## Search among crystals of space group R3 for a given formation energy

The aim was to find which of 10 crystals of space group R3 had a formation energy of -1.86 eV/atom, within 0.08 eV/atom. The formation energy was calculated with PBE in SIESTA, one candidate at a time.

The candidates and their known values of mean atomic mass were as follows.

| candidate | mean atomic mass (u) |
|---|---|
| Pt4SiGe3 | 128 |
| TiIn3O6 | 49 |
| Ti2FeNiO6 | 31 |
| Ni4SiGe3 | 60 |
| Mn2BiSbO6 | 54 |
| TiNbMn2O6 | 35 |
| ScFe2BiO6 | 46 |
| LuAl2GaS6 | 49 |
| Na2V3MnO8 | 27 |
| Pd4SiGe3 | 84 |

The choice of candidates followed earlier results for crystals of space group R3, in which a higher mean atomic mass mostly came with a higher formation energy.

Calculation began with Pt4SiGe3, whose formation energy came out at -0.33 eV/atom.

The result exceeded the target, and Pd4SiGe3, whose mean atomic mass was 84 u, was chosen for its lower mean atomic mass. It gave -0.34 eV/atom.

A result that high called for a lower mean atomic mass. The next candidate, Ti2FeNiO6, with a mean atomic mass of 31 u, gave -2.30 eV/atom.

From the last two results, a straight line gave a mean atomic mass of roughly 43 u for the target. ScFe2BiO6, with 46 u, was nearest among those left and gave -1.79 eV/atom.

With this result, the crystal that had been sought was found after four runs.